**Finding the biaxial strain in the (0001) plane at which InN (wurtzite) reaches a target mean nearest-neighbour distance**

At what biaxial strain in the (0001) plane does InN (wurtzite) reach a mean nearest-neighbour distance of 2.173 Å, within 0.001 Å? Calculations with PBEsol in VASP can answer that, as follows. Of all the settings one might want, only 0, +0.75, +1.5 and +2.25 % can actually be computed.

A first run at 0 % comes out at 2.157 Å. So far the result is too low, and because stretching a crystal usually moves its atoms apart, the search moves to +0.75 %. That run gives 2.165 Å. The linear estimate from the last two runs is about +1.50 %. The nearest setting I can use is +1.5 %, and it gives 2.173 Å. This result is close enough to 2.173 Å, and the search ends after three runs.

Here are all the runs described above, in the order they were made:

```
strain (%)  mean nearest-neighbour distance (Å)
0                                         2.157
0.75                                      2.165
1.5                                       2.173
```